## Searching crystals that contain phosphorus for a chosen estimated Vickers hardness

Our goal is an estimated Vickers hardness of 9.66 GPa, within 0.10 GPa, among 15 crystals that contain phosphorus. We compute the estimated Vickers hardness of one candidate after another with PBE in the unnamed plane-wave code. The next table collects the bulk modulus for each candidate, as found in earlier calculations.

```
candidate          bulk modulus (GPa)
AlGaPN (P222_1)                111.64
Al4SbAsP2 (Amm2)                67.86
Al2AsP (C2)                     74.70
AlInSbP (R3m)                   52.94
Al2Ga2SbAs2P (P2)               61.82
AlInSbP (Cm)                    53.94
AlIn5SbAs3P2 (P1)               51.54
Ga3As2P (I-4m2)                 65.91
AlGaIn2P4 (Cm)                  68.86
GaIn2Sb2P (P3m1)                44.64
Al4SbAsP2 (R3m)                 67.42
Ga3InAs2P2 (Fmm2)               64.12
GaInP2 (Cm)                     67.04
AlIn2P3 (P3m1)                  66.28
Ga2AsP (P-4m2)                  68.69
```

Earlier results for crystals that contain phosphorus show that those with a higher bulk modulus mostly have a higher estimated Vickers hardness. We use this to guide the choice.

The first candidate is Al4SbAsP2 (R3m). It gives 5.92 GPa. The value is too low. Next comes AlGaPN, whose bulk modulus of 111.64 GPa is higher, and it gives 9.69 GPa. This crystal meets the requirement, and we end the search.